Calculations with PET-OMAD-S in UPET were used to find the strain along [110] under uniaxial stress that brought the transverse strain of SrLi4Se2Br2 (P4/mmm) to 0.408 %, within 0.040 %. We could run the calculations at -1.5, -0.75, +0.75 and +1.5 %, and at no other settings.

A first calculation at +0.75 % gave −0.184 %. The value so far was too low. Since a crystal that is stretched in one direction usually shrinks across it, the next run used −0.75 %, on the side this pointed to, and gave 0.207 %. Fitting a straight line to the last two runs gave about −1.52 %. The closest setting on hand, −1.5 %, was run next and gave 0.402 %. That met the target within the tolerance. The search was closed after three runs.

The runs were as follows, in the order they were done.

| strain (%) | transverse strain (%) |
|---|---|
| 0.75 | −0.184 |
| −0.75 | 0.207 |
| −1.5 | 0.402 |